We look for a crystal with a cohesive energy of 5.7 eV/atom, within 0.1 eV/atom, among 12 crystals that contain boron. Candidates are calculated one at a time with PBEsol, using VASP 6.6.1. All calculations used structures that had been relaxed beforehand with r2SCAN.

The known mean atomic mass of all candidates is listed below.

```
candidate,structure,mean atomic mass (u)
CuBS2,I-42d,34.6
B6SbP5,P31m,28.5
AlInBAs3,Cm,62.9
AlInBP3,Cm,40.9
BP,zinc blende,20.9
B2AsP,Cm,31.9
BP,wurtzite,20.9
AgSiBO4,I-4,30.1
B3Sb2P,Cmc2_1,51.2
B4AsP3,Cm,26.4
AgGeBO4,I-4,36.5
BSb,wurtzite,66.3
```

In earlier results for crystals that contain boron, the mean atomic mass and the cohesive energy mostly move in opposite directions, so that a higher mean atomic mass tends to mean a lower cohesive energy. The candidates are picked with this in mind.

The first candidate is CuBS2, and its cohesive energy comes out at 4.8 eV/atom. This is too low, so the next candidate has a lower mean atomic mass: BP (zinc blende), whose mean atomic mass is 20.9 u. It gives 5.7 eV/atom. That value is close enough to 5.7 eV/atom, so this crystal is the one sought, found after two runs.